We determine, with PBE in VASP, the share of Ga replaced by In at which GaAlP2 (R3m) attains a lattice parameter c of 19.8472 Å to within 0.0400 Å. Calculations are available only at 0, 33.3, 66.7 and 100 %.

The first run, at 66.7 %, gives 19.5669 Å.

Too low, but the trend is not yet known. A second run at 0 % yields 19.0699 Å.

The direction was wrong. On the opposite side, at 100 %, the result is 19.8718 Å.

This is within tolerance of the target, and no further runs are needed.

An exact 19.8472 Å would follow at about 97.3 %, interpolated between runs.